### Locating the strain along [010] under uniaxial stress at which Mg2Cd (Cmcm) reached the desired volume per atom

The question was at which strain along [010] under uniaxial stress the volume per atom of Mg2Cd (Cmcm) would reach 21.89 Å³, within 0.02 Å³. Calculations with PBE in VASP 6.6.1 were used to answer it. Only the settings 0, +0.8, +1.6 and +2.4 % were open to calculation.

The first run, at 0 %, gave 21.84 Å³.

So far the result had been too low. It is known that stretching a crystal usually gives it more volume. The search therefore moved to +0.8 %, and this gave 21.93 Å³. The search ended without success. Between the neighbouring settings 0 % and +0.8 % the result crossed the target of 21.89 Å³, but both values lay outside the tolerance. The nearer of the two was +0.8 %, at 21.93 Å³, and a straight line between them gave about +0.44 % for the target.